Determination of the biaxial strain in the (0001) plane at which MoTeS (P3m1) attains a specified in-plane stress

The aim is an in-plane stress of 2.05 GPa (tolerance 0.40 GPa) for MoTeS (P3m1), to be reached by adjusting the biaxial strain in the (0001) plane. All runs are carried out with Quantum ESPRESSO at the rVV10 level. Calculations are available only at the settings -2, -1, +1 and +2 %.

The first run, at +2 %, gives 3.48 GPa.
The current value being too high, the next setting is taken on the side indicated by the fact that more stretching needs more tensile stress. At −1 %, −1.88 GPa is found.
A straight line through the last two runs reaches the target at about +1.2 %. The nearest available setting, +1 %, gives 1.80 GPa.
Agreement with the target within the tolerance is reached, and the search is closed, three runs having been made.

In the table below, each run is given in the order in which it was performed.

\begin{tabular}{lr}
\hline
strain (\%) & in-plane stress (GPa) \\
\hline
2 & 3.48 \\
-1 & -1.88 \\
1 & 1.80 \\
\hline
\end{tabular}